Aim of this experiment: find, among 9 films that contain titanium, one with a work function of 3.69 eV (tolerance 0.05 eV). Method: PBEsol in the unnamed plane-wave code, one candidate after the other. Earlier calculations already give the mean nearest-neighbour distance for every candidate. These values are collected in the following table.

```
candidate            crystal structure                     film  mean nearest-neighbour distance (Å)
ZrTiVN3(11-20)                    P3m1                    6.1 Å                               1.9871
TiSi2(001)                        Fddd                    8.5 Å                               2.5024
Ti3Sn(10-10)                  P6_3/mmc                    5.1 Å                               2.7454
ZrTi2C3(001)                         –  13 Å, Zr at the surface                               2.1349
TiV2C2(11-20)                     R-3m                    5.9 Å                               1.9478
Ti6NO(10-11)                     P-31c                    8.0 Å                               2.0236
Ti3Mn3Rh3Ge2Sn(110)                  –  13 Å, Sn at the surface                               2.5390
TiZnTe4(100)                      P2/m                    5.9 Å                               2.6694
Ti2GaIn4(100)                        –  10 Å, Ga at the surface                               2.8144
```

For films that contain titanium, earlier results indicate that the work function is mostly larger when the mean nearest-neighbour distance is larger. The next candidate is chosen with this in mind.

We begin with TiSi2(001). Result: 3.77 eV. We are above the target and go to a smaller mean nearest-neighbour distance: the calculation for ZrTi2C3(001), with a mean nearest-neighbour distance of 2.1349 Å, yields 3.67 eV. This value matches the target of 3.69 eV, so the crystal is the one sought, and we stop here.